At which biaxial strain in the (0001) plane does the volume per atom of AlCuC2O6 (R-3) reach 9.038 Å³, within 0.010 Å³? Calculations with WC in SIESTA can answer this. Runs were possible at a fixed set of settings only. These were -1.5, -0.75, 0, +0.75 and +1.5 %.

At +1.5 %, the calculation gives 9.108 Å³.
It is known that stretching a crystal usually gives it more volume. With the value too high, the search turns to 0 %. The result there is 8.984 Å³.
A linear estimate from the last two results points to about +0.65 %. We run the closest setting, +0.75 %, and get 9.042 Å³.
The value is within the tolerance. No further runs are needed.